Adjusting the density of BaTiO3 (cubic perovskite) by varying the pressure

To determine the pressure at which BaTiO3 (cubic perovskite) attains a density of 6.496 g/cm³, within 0.020 g/cm³, a series of r2SCAN calculations was carried out in GPAW 26.7.0. Only the settings 0, 4, 8, 12 and 16 GPa can be examined, as the runs are restricted to these values.

At 0 GPa, the initial run yields 6.025 g/cm³.

It is known that pressure raises the density. As the result so far was too low, the search continued with 4 GPa, yielding 6.154 g/cm³.

The straight line connecting the two latest results crosses the target at about 14.6 GPa, and the nearest available choice, 16 GPa, gives 6.495 g/cm³.

That result falls within the tolerance, which brought the search to an end.

The runs described above are listed in the following table in the order in which they were carried out.

```
pressure (GPa),density (g/cm³)
0,6.025
4,6.154
16,6.495
```